The question here is which biaxial strain in its plane sets the mean nearest-neighbour distance of PtSeS (single layer) to 2.4272 Å, within 0.0020 Å, and we answer it with PBEsol calculations in VASP. Calculations are possible at 0, +1.2, +2.4 and +4.8 % and at no intermediate or further settings.

A first calculation at 0 % gives 2.4142 Å. The value so far is too low. Since stretching a crystal usually moves its atoms apart, the next run moves to +1.2 %, which gives 2.4226 Å. From a linear estimate through the last two runs, the target lies at about +1.9 %. The closest setting we can use is +2.4 %, which gives 2.4314 Å. The search ends without a match. Between +1.2 % and +2.4 % the results pass 2.4272 Å, but neither is close enough. The best of them is +2.4 %, which gives 2.4314 Å. Interpolating linearly between the two results gives roughly +1.8 % for the target.